The question is which of 10 crystals of space group P4/mmm has a Debye temperature of 155 K, within 10 K. The Debye temperature is calculated with PBEsol in Quantum ESPRESSO 7.5, one candidate at a time.

Earlier calculations already give the volume per atom of every candidate. They are listed below.

```json
[
  {"candidate": "CaLa", "volume per atom (Å³)": 37.06},
  {"candidate": "RhIr", "volume per atom (Å³)": 13.78},
  {"candidate": "RhRu", "volume per atom (Å³)": 13.42},
  {"candidate": "CaPbF4", "volume per atom (Å³)": 15.13},
  {"candidate": "CaPbTe2", "volume per atom (Å³)": 32.51},
  {"candidate": "SrCa", "volume per atom (Å³)": 46.04},
  {"candidate": "Ba2SeS", "volume per atom (Å³)": 33.61},
  {"candidate": "Ca2SeS", "volume per atom (Å³)": 23.77},
  {"candidate": "Sr2SeS", "volume per atom (Å³)": 28.18},
  {"candidate": "TiGa", "volume per atom (Å³)": 15.10}
]
```

The choice of candidates rests on earlier results for crystals of space group P4/mmm: those with a larger volume per atom mostly have a lower Debye temperature.

For CaPbTe2, the first candidate, the result is 200 K. Above the target. CaLa has a larger volume per atom, 37.06 Å³, and gives 172 K. That is too high, so the next candidate has a larger volume per atom: SrCa, at 46.04 Å³. It gives 160 K. This crystal is the one being sought, so the search ends after three runs.